### Crystals of space group P4/nmm: screening for a target product of resistivity and mean free path

We calculate the product of resistivity and mean free path of 15 crystals of space group P4/nmm one by one with PBEsol in the unnamed plane-wave code until one reaches 12.120 ×10⁻¹⁶ Ω m² within 1.000 ×10⁻¹⁶ Ω m². The candidates and their volumes per atom, known from earlier calculations, appear in the table.

```
candidate,volume per atom (Å³)
NbMo,16.3
HfTiGe,17.8
PtRu,14.2
AgPt,15.7
TaSiSb,17.9
NiIrGe,13.0
AlAgSi,16.8
LiAlSi,17.4
AuPt,16.0
RuSiGe,15.0
NbGeSb,18.7
NaAlGa,21.3
CaGaC,17.0
ZrTiN,13.6
HfTaN,14.2
```

Earlier results for crystals of space group P4/nmm show that those with a larger volume per atom mostly have a larger product of resistivity and mean free path, and this guides the choice. The search begins with TaSiSb. Its product of resistivity and mean free path is 36.401 ×10⁻¹⁶ Ω m². Too high. We therefore turn to ZrTiN, whose volume per atom is smaller at 13.6 Å³, and obtain 8.896 ×10⁻¹⁶ Ω m². The last value lies below the target, so the next candidate needs a larger volume per atom. We choose HfTaN (14.2 Å³), which gives 11.695 ×10⁻¹⁶ Ω m². This crystal meets the criterion, and the search closes.